Among 14 crystals that contain scandium, we looked for a band gap of 1.95 eV, within 0.20 eV. The band gap was computed with LDA in Quantum ESPRESSO for one candidate at a time. The table below lists the volume per atom of each candidate from earlier calculations.

```
candidate,volume per atom (Å³)
ScAlSb2 (P4/mmm),23.506
Sc2AlGa3N6 (C2/m),9.602
ScAlCO (R-3m),11.203
ScAs (rock salt),19.220
ScInN2 (Pmmn),11.527
La2ScGaO6 (R-3),12.017
ScNbPb2O6 (Pmm2),13.209
ScAu2 (I4/mmm),17.288
Sc2O3 (R-3),11.792
LiScO2 (P4_12_12),12.203
YSc2N3 (I4/mmm),12.002
ScAlSiO (R-3m),15.249
Y2ScGaN4 (R3m),11.972
ScAlCu2 (Heusler),13.828
```

For crystals that contain scandium, earlier results show that the band gap is mostly smaller where the volume per atom is larger. The search made use of this.

We began with ScAlSb2, which gives 0.00 eV.

The value is too low. The next candidate, ScAs, has a smaller volume per atom of 19.220 Å³ and gives 0.00 eV.

To raise the result, we chose ScAlSiO, whose volume per atom is smaller (15.249 Å³). This gives 0.00 eV.

The result falls short of the target. ScInN2, with its smaller volume per atom of 11.527 Å³, gives 1.69 eV.

The linear estimate for the volume per atom is 10.954 Å³. Among those left, ScAlCO is closest, at 11.203 Å³. Its value is 0.31 eV.

The result for ScAlCO moved away from the target, against the rule of thumb. The volume per atom is not all that counts. To raise the result, we chose Sc2AlGa3N6, whose volume per atom is smaller (9.602 Å³). This gives 2.03 eV.

This crystal meets the target of 1.95 eV, and the search ends.